Calculations with PBEsol in VASP 6.6.1 are used, one candidate at a time, to find which of 14 crystals that contain molybdenum reaches a formation energy of -0.731 eV/atom, allowing 0.100 eV/atom. Earlier calculations give the mean nearest-neighbour distance of each candidate, as listed in the table below.

| candidate | structure | mean nearest-neighbour distance (Å) |
|---|---|---|
| Sr2ZnMoO6 | Fm-3m | 2.099 |
| Ti3Mo5 | C2/m | 2.650 |
| TaCrMo2P4 | Pmm2 | 2.410 |
| CrMoBiSb3 | Pm | 2.712 |
| CoNiMo | I4mm | 2.493 |
| Ta2MoO8 | Cmm2 | 1.885 |
| Tl2MoO6 | P-31m | 1.998 |
| ZrMoSiC | R3m | 2.285 |
| Co2Ru3Mo3 | R32 | 2.433 |
| Cr2MoO9 | Cmmm | 1.805 |
| Ga2Mo | P6_3/mmc | 2.508 |
| Ba2CeMoO6 | P4/mmm | 2.221 |
| V2MoS6 | P4_2/mnm | 2.260 |
| WMoSi4 | C2/m | 2.592 |

The choice is guided by earlier results for crystals that contain molybdenum, in which the mean nearest-neighbour distance and the formation energy mostly rise together. The calculation for WMoSi4, the first candidate, yields a formation energy of -0.526 eV/atom. That is too high, so a crystal with a smaller mean nearest-neighbour distance is chosen next: Ga2Mo, whose mean nearest-neighbour distance is 2.508 Å. It gives 0.271 eV/atom. The result for Ga2Mo moved away from the target, against the rule of thumb, so the mean nearest-neighbour distance is clearly not all that counts. The search continues nonetheless. To bring the result down, a crystal with a smaller mean nearest-neighbour distance is needed, and V2MoS6, with a mean nearest-neighbour distance of 2.260 Å, gives -0.749 eV/atom. This meets the target of -0.731 eV/atom within the tolerance, so this crystal is the match, after three runs.